Finding the biaxial strain in the (0001) plane that gives GaIn3S6 (R3) a chosen minimum direct gap

For GaIn3S6 (R3), we look for the biaxial strain in the (0001) plane that gives a minimum direct gap of 0.50 eV, to within 0.01 eV. Each run is a PBEsol+D3(BJ) calculation in VASP. The atomic positions and cell shapes come from an earlier relaxation with r2SCAN. Only the settings -3, -1.5, 0 and +1.5 % are open to calculation, and no values in between can be tried.

Our first calculation is made at −3 %. It gives 0.57 eV. Starting at an end of the range gave a value that was too high. That leaves a single direction to search in, and the next choice is −1.5 %. It yields 0.56 eV.

The last step went the right way but not far enough, so we go on to +1.5 %. This gives 0.39 eV. The last two points, joined by a straight line, reach the target at about −0.4 %. At 0 %, the nearest setting, the result is 0.50 eV. The search is finished, since this value is close enough to 0.50 eV. It took four runs.